## Finding a wanted formation energy among crystals that contain selenium

The search covers 10 crystals that contain selenium. The goal is a formation energy of -0.322 eV/atom within 0.020 eV/atom, calculated for each candidate in turn with PBE+D3 in CP2K 2026.2. The table gives the mean atomic mass, already known, for every candidate.

```
candidate    structure  mean atomic mass (u)
GaInSe2          P-6m2                  85.6
Ag2TeSe           R-3m                 105.6
Cd7HgTe2Se6       Amm2                 107.3
Ga2TeSe            R3m                  86.5
Al2TeSe            R3m                  65.1
Ca4Te3Se         P-4m2                  77.8
BiSb3Se6           R3m                 104.8
BiSbSe3            R3m                 113.5
K5AgSe3          P-62m                  60.0
In2TeSe            R3m                 109.1
```

Among crystals that contain selenium, those with a higher mean atomic mass mostly have a higher formation energy in earlier results, and this guides our choice.

1. First you compute Al2TeSe and get -0.531 eV/atom.
2. Since the value falls short of the target, Ca4Te3Se comes next, with a higher mean atomic mass of 77.8 u. It gives -1.504 eV/atom.
3. Ca4Te3Se goes against the rule of thumb and takes the value further from the target. Clearly the mean atomic mass alone does not decide, and you carry on. Since the value falls short of the target, BiSbSe3 comes next, with a higher mean atomic mass of 113.5 u. It gives -0.330 eV/atom.

The value is close enough to -0.322 eV/atom, so this crystal is the answer.